Problem: find the strain along [001] under uniaxial stress for which the band gap of GeO2 (P4_2/mnm) is 0.998 eV, within 0.020 eV. Method: calculations with PBE, carried out in CP2K. We are restricted to runs at -1, 0, +1 and +2 %.

The search begins with a run at 0 %, which gives 0.924 eV.

The value lies below the target, but from one run we cannot tell which way to move. A run at −1 % gives 1.043 eV.

Between the neighbouring settings −1 % and 0 % the result passes the target of 0.998 eV, but neither of them lands within the tolerance. Of the two, −1 % comes closest, giving 1.043 eV. Drawing a straight line between the two results, the target would be reached at about −0.6 %.